The task is to pick out, among 11 crystals of four elements, one with a minimum direct gap of 2.6 eV, within 0.1 eV. Each candidate is calculated in turn with HSE03 in VASP. The crystal structures used here had previously been brought to equilibrium with PBE.

The mean atomic mass of all candidates is already available and is shown below.

```
candidate,mean atomic mass (u)
Sr2HfTiO6 (I4/m),49.8
SrMg2FeH8 (P-3m1),16.7
Zr2HfTiO8 (P-4m2),44.7
HfFe2PbO6 (R3),59.3
Cs2AlCuBr6 (Fm-3m),83.6
TiFe2PbO6 (R3),46.3
Li3AgBrCl3 (I4mm),39.4
ZrFe2PbO6 (R3),50.6
Zn3Sn2PbP6 (P-4m2),68.9
SrMoGeO6 (P312),39.1
SrLa4HgSe8 (I-4),105.4
```

Past results for crystals of four elements suggest that a higher mean atomic mass mostly comes with a smaller minimum direct gap. The search leans on that tendency when picking candidates.

First in line is Li3AgBrCl3, with a calculated minimum direct gap of 4.6 eV. That is too high, so the next candidate should have a higher mean atomic mass: Cs2AlCuBr6, with 83.6 u. It gives 1.3 eV. A straight line through the last two results puts the target at a mean atomic mass of about 66.2 u. Of the crystals left, Zn3Sn2PbP6 comes closest with 68.9 u, and it gives 0.7 eV. The result for Zn3Sn2PbP6 moved away from the target, against the rule of thumb, so the mean atomic mass is evidently not all that counts. The search goes on. Since the value is below the target, the search moves to a crystal with a lower mean atomic mass, namely Zr2HfTiO8 (44.7 u), which gives 3.5 eV. Drawing a straight line through the two latest results suggests a mean atomic mass of roughly 52.5 u. The nearest remaining candidate is ZrFe2PbO6, at 50.6 u, which yields 2.6 eV. That is within the tolerance, so this crystal is the one the search was looking for, found after five runs.